Search among crystals of space group R-3c for a given minimum direct gap

We search 10 crystals of space group R-3c for a minimum direct gap of 4.58 eV, within 0.09 eV. One candidate is calculated at a time, with LDA in VASP.

The following table gives the known formation energy of the candidates. All values are from earlier calculations.

| candidate | formation energy (eV/atom) |
|---|---|
| LuYO3 | −3.8937 |
| In2O3 | −1.9281 |
| LaScO3 | −3.9231 |
| Al2O3 | −3.4918 |
| Sr3W2O9 | −3.0036 |
| Ba3NaBiO6 | −2.4116 |
| La2O3 | −3.7315 |
| Y2O3 | −3.9499 |
| LaYO3 | −3.8137 |
| LaGaO3 | −3.1120 |

Among crystals of space group R-3c, a higher formation energy mostly goes with a smaller minimum direct gap. Earlier results show this, and the search uses it.

The first candidate is LaGaO3. Its minimum direct gap comes out as 4.13 eV. The result is below the target. Next is La2O3, whose formation energy is lower, at −3.7315 eV/atom. It gives 3.95 eV. The result for La2O3 moved away from the target, against the rule of thumb. So formation energy is not all that counts. The search goes on. Since the result was too low, I moved to a crystal with a lower formation energy, LaScO3 (−3.9231 eV/atom), and got 3.98 eV. Too low. We pick a candidate with a lower formation energy, Y2O3 (−3.9499 eV/atom). The result is 4.57 eV. The search is complete. This is the crystal it was looking for.